**Matching a required degree of spin polarisation near the Fermi level within a set of crystals of space group Cmmm**

Using PBE in SIESTA, the degree of spin polarisation near the Fermi level is calculated for one candidate after another, in order to find which of 11 crystals of space group Cmmm reaches 53.0 % within 2.0 %. All calculations use crystal structures that had previously been relaxed with PBEsol. The following table gives the mean atomic mass of all candidates, as known beforehand.

| candidate | mean atomic mass (u) |
|---|---|
| VSeO | 48.6 |
| TaMn3Zn4 | 75.9 |
| TaVO4 | 49.3 |
| Fe2Ni2O | 49.0 |
| IrRu | 146.6 |
| CoCu | 61.2 |
| MnCrO4 | 28.5 |
| Mn2Co2N | 48.3 |
| TaCrTe4 | 123.9 |
| TaCrSe4 | 91.5 |
| FeCoNi2 | 58.0 |

Among crystals of space group Cmmm, the degree of spin polarisation near the Fermi level has in earlier results mostly fallen as the mean atomic mass rises, and the search is guided accordingly. The search begins with IrRu. Its degree of spin polarisation near the Fermi level is calculated to be 23.2 %. The result lies below the target. The next choice is therefore TaCrSe4, whose mean atomic mass of 91.5 u is lower. Its result is 52.6 %. This crystal therefore satisfies the condition, and the search ends after two runs.